Question: at which biaxial strain in the (0001) plane does the volume per atom of WS2 (P6_3/mmc) reach 17.28 Å³, within 0.08 Å³? Calculations with LDA in SIESTA 5.4.2 answer it. Settings are limited to -3, -1.5, 0, +1.5 and +3 %.

The first run, at +3 %, gives 17.72 Å³. The current result is too high. This points to 0 %, because stretching a crystal usually gives it more volume, and the run at 0 % gives 16.90 Å³. Drawing a straight line through the last two results puts the target near +1.4 %. The closest available setting is +1.5 %, which gives 17.30 Å³. With 17.30 Å³ at +1.5 %, the target is reached after three runs.